To find the biaxial strain in the (100) plane that gives ScAlSi2O7 (C2) an effective electron mass of 0.76 mₑ within 0.01 mₑ, I ran a series of GLLB-SC calculations with GPAW. The structures used here had previously been relaxed with PBE. I could run the calculations only at the following settings: -1.5, -0.75, 0, +0.75 and +1.5 %.

The first run, at 0 %, gave 0.74 mₑ. As the result was below the target and its direction of change was not yet known, I tried -1.5 % next and obtained 0.79 mₑ. From a straight line through the previous two runs, I estimated about -0.60 %. The nearest setting available was -0.75 %, where the value came out as 0.76 mₑ. The result meets the target of 0.76 mₑ within the tolerance, which ended the search after three runs.